The question is which of 10 gold-doped crystals that contain germanium reaches a change in volume per atom of 0.7 % to within 0.1 %. Candidates are calculated one after another with PET-OMat-S in UPET 0.3.1.

For each candidate, the distance to the site's neighbours is already available from previous calculations, as follows.

| candidate | crystal structure | defect | mean distance to neighbours (Å) |
|---|---|---|---|
| Pt2Ge | P-62m | Au-doped, cell of 27 atoms | 2.9050 |
| Mg2SiGeO6 | R3 | Au-doped, cell of 40 atoms | 2.3367 |
| NiPd2RuGe2 | P-4m2 | Au-doped, cell of 24 atoms | 2.9493 |
| MgTiGeO5 | Amm2 | Au-doped, cell of 48 atoms | 2.3200 |
| PdPtSiGe | Pm | Au-doped, cell of 32 atoms | 2.7756 |
| SrPd2Ge2 | I4/mmm | Au-doped, cell of 25 atoms | 2.6264 |
| GeO2 | P4_2/mnm | Au-doped, cell of 24 atoms | 2.0389 |
| GeNi2O4 | spinel | Au-doped, cell of 28 atoms | 2.2663 |
| Pd6Si2Ge | P-62m | Au-doped, cell of 27 atoms | 2.8213 |
| LiPd2Ge | Heusler | Au-doped, cell of 32 atoms | 2.6714 |

Among gold-doped crystals that contain germanium, earlier calculations indicate that a larger distance to the site's neighbours usually goes with a smaller change in volume per atom, and the search is guided accordingly.

Candidate 1: Au-doped MgTiGeO5. Result: 2.0 %. Above target. Next: Au-doped SrPd2Ge2, larger distance to the site's neighbours (2.6264 Å). Result: 0.7 %. The result matches the target of 0.7 %, so this crystal is the one looked for, found after two runs.